For CaO (rock salt), we seek the biaxial strain in the (111) plane that brings the strain normal to the plane to 0.5 %, allowing a deviation of 0.1 %. The values come from unnamed-code calculations with r2SCAN. Calculations are available at -1.6, -0.8, +0.8 and +1.6 % and at no other settings.

A first calculation is made at -1.6 % and returns 0.9 %. With the current result too high, the next step follows from the fact that a crystal that is stretched in a plane usually gets thinner across it. That step is +0.8 %, and its value is -0.5 %. A linear estimate from the last two results puts the target near -0.91 %. The closest setting that can be used is -0.8 %, where the result is 0.5 %. Here the result agrees with the target of 0.5 % to within the tolerance, and the search closes after three runs.

The complete sequence of runs, as carried out, is summarised in the following table.

| strain (%) | normal strain (%) |
|---|---|
| -1.6 | 0.9 |
| 0.8 | -0.5 |
| -0.8 | 0.5 |